**The lattice parameter c of Ga3InO6 (Cm) as a function of share of Ga replaced by Al**

At what share of Ga replaced by Al is the lattice parameter c of Ga3InO6 (Cm) equal to 5.98 Å, within 0.01 Å? We settle this with PBE calculations in VASP 6.6.1. Keep in mind that the runs are limited to 0, 33.3, 66.7 and 100 %.

A first run at 0 % comes out at 6.01 Å. We started at the edge of the range and landed too high. From here the search can only go one way, so we try 33.3 %. This gives 5.98 Å. This is within the tolerance, and no further runs are needed.